# Crystals that contain calcium: locating a crystal with a chosen maximum zone-centre phonon frequency without LO shift

We search 13 crystals that contain calcium for a maximum zone-centre phonon frequency without LO shift of 563.74 cm⁻¹. The tolerance is 50.00 cm⁻¹. Candidates are calculated one after the other with PET-OMAD-S in UPET. Earlier calculations provide the following values of mean nearest-neighbour distance.

| candidate | structure | mean nearest-neighbour distance (Å) |
|---|---|---|
| CaNi2Ge2 | I4/mmm | 2.492 |
| CaPb2Bi2 | P-3m1 | 3.235 |
| CaAl2C2 | P-3m1 | 2.177 |
| CaTiPN | R3m | 2.301 |
| CaHfAu2Sn4 | P4/mmm | 3.060 |
| CaPb3Se2S2 | R-3m | 2.950 |
| CaN2 | I4/mmm | 1.607 |
| CaC2 | I4/mmm | 1.687 |
| CaCrS4 | I4_1/amd | 2.193 |
| CaGe | Cmcm | 2.824 |
| CaAlSiH | P3m1 | 2.089 |
| Ca2TiGeP4 | I-4 | 2.466 |
| CaZrPd2Pb | Cmmm | 2.806 |

This trend holds for crystals that contain calcium in earlier results: a larger mean nearest-neighbour distance mostly means a lower maximum zone-centre phonon frequency without LO shift. It guides the next choice.

First, CaAlSiH: the maximum zone-centre phonon frequency without LO shift is 1191.46 cm⁻¹.

This is too high, so a crystal with a larger mean nearest-neighbour distance is next: CaZrPd2Pb, with 2.806 Å. It gives 218.04 cm⁻¹.

A straight line gives about 2.551 Å for the mean nearest-neighbour distance. Among the remaining crystals, CaNi2Ge2 (2.492 Å) is nearest. The result is 260.08 cm⁻¹.

Since this is too low, a crystal with a smaller mean nearest-neighbour distance is taken next: CaCrS4, with a mean nearest-neighbour distance of 2.193 Å, which gives 538.30 cm⁻¹.

This is the crystal sought. In total, four runs were made.